# Transverse speed of sound of crystals that contain selenium: screening for a target value

A crystal with a transverse speed of sound of 1.526 km/s (tolerance 0.020 km/s) is sought among 10 crystals that contain selenium. Each candidate is calculated in turn, using SevenNet-0 in SevenNet. From earlier calculations, the volume per atom is available for every candidate. These values are tabulated below.

| candidate | volume per atom (Å³) |
|---|---|
| GePb3Se4 (P4/mmm) | 28.55 |
| AlCuSe2 (Pmn2_1) | 22.40 |
| MgZnCd2Se4 (R3m) | 27.56 |
| PbSe (rock salt) | 30.12 |
| In2CuPSe2 (I-4m2) | 25.70 |
| TaNb3Se8 (P2/m) | 23.51 |
| HfTiSe4 (Pc) | 23.16 |
| LuScAl2Se6 (P2_1/c) | 23.68 |
| Hg2SeS (Cm) | 28.94 |
| Li2MgSnSe4 (Pc) | 26.47 |

For crystals that contain selenium, a larger volume per atom has mostly been found together with a lower transverse speed of sound in earlier results. The next candidate was selected on this basis.

Starting with AlCuSe2, a transverse speed of sound of 2.107 km/s is obtained.

Above target, hence a candidate with a larger volume per atom: Li2MgSnSe4 (volume per atom 26.47 Å³) gives 1.672 km/s.

By the linear estimate, the volume per atom should be about 27.84 Å³. Nearest among the remaining crystals: MgZnCd2Se4, 27.56 Å³, giving 1.867 km/s.

Departure from the rule of thumb at MgZnCd2Se4: the result moved away from the target. More than the volume per atom is involved. The search is continued. To bring the value down, PbSe is calculated (volume per atom 30.12 Å³, larger): 1.537 km/s.

This result meets the target of 1.526 km/s, so the crystal sought has been found, after four runs.